At which strain along [010] under uniaxial stress does the volume per atom of MnFeNi3Pd3 (Pmmm) reach 12.956 Å³, within 0.005 Å³? r2SCAN calculations in the unnamed code are used to find out. Runs are available only at 0, +0.8, +1.6 and +2.4 %.

Run 1 at 0 %: 12.892 Å³. Because stretching a crystal usually gives it more volume, a value that is too low calls for a move toward +0.8 %. That run gives 12.921 Å³. A straight line through the last two runs reaches the target at about +1.77 %. The nearest available setting, +1.6 %, gives 12.953 Å³. Result: +1.6 %, with 12.953 Å³, meets the target of 12.956 Å³.